The pressure that gives NbN (P6_3/mmc) a chosen density

This entry finds the pressure at which the density of NbN (P6_3/mmc) reaches 8.44 g/cm³, within 0.01 g/cm³. Calculations with PBEsol in the unnamed code supply each value. Only the settings -1, 0, 0.3 and 3 GPa are available for this search.

Starting at -1 GPa, the calculation gives 8.34 g/cm³. So far the result is too low, and pressure raises the density. The next run therefore uses 0 GPa and yields 8.37 g/cm³.

A linear estimate from the last two runs puts the target near 2.33 GPa. The run at 3 GPa, the closest setting available, gives 8.45 g/cm³. With this result inside the tolerance, the search concludes after three runs.

All runs appear below in the sequence in which they were carried out.

| pressure (GPa) | density (g/cm³) |
|---|---|
| -1 | 8.34 |
| 0 | 8.37 |
| 3 | 8.45 |